At which strain along [11-20] under uniaxial stress does the minimum direct gap of Ga2InN3 (P6_3mc) come to 0.52 eV, within 0.01 eV? This question is addressed by PBEsol calculations performed with VASP 6.6.1. Runs are available exclusively at 0, +1, +2 and +3 %, and no intermediate settings were examined.

A first run is performed at 0 % and gives 0.56 eV. With the extreme setting yielding an excessive value in the first run, the remaining candidates all lie on a single side. The subsequent calculation at +1 % returns 0.52 eV. Agreement with 0.52 eV is thus achieved within the tolerance, concluding the search after two runs.